**Search over share of Zr replaced by Sn for a target density in ZrO2 (P4_2/nmc)**

Sought here is the share of Zr replaced by Sn at which ZrO2 (P4_2/nmc) attains a density of 6.109 g/cm³, within 0.060 g/cm³, as calculated with MACE-MPA-0 in MACE 0.3.16. Only the following settings are available for the runs: 0, 25, 50, 75 and 100 %.

A first run at 50 % results in 6.350 g/cm³.

This is above the target, and one run does not show which way to go, so a second run is made at 75 %. It gives 6.687 g/cm³.

A straight line through the last two runs reaches the target at about 32 %. The nearest available setting is 25 %, which gives 6.089 g/cm³.

With this, the search is complete after three runs.